The aim is to identify the pressure for which the melting point of SrO (rock salt) equals 2881.91 K to within 80.00 K. This is addressed by calculations with VASP at the r2SCAN level. Melting points come from a machine-learned potential, with a correction to r2SCAN. The set of settings for which runs are possible is limited to 0, 2, 4 and 6 GPa.

The first calculation, at 0 GPa, gives 2622.51 K. A value that was too low was obtained at the extreme setting used first, so that only one side of the range was left to be searched. The calculation with 2 GPa gave 3028.36 K. Neither 0 GPa nor 2 GPa gives a result within the tolerance of the target, although these neighbouring settings bracket 2881.91 K. The closest result is that of 2 GPa, 3028.36 K. By linear interpolation, the target would be reached at about 1.3 GPa.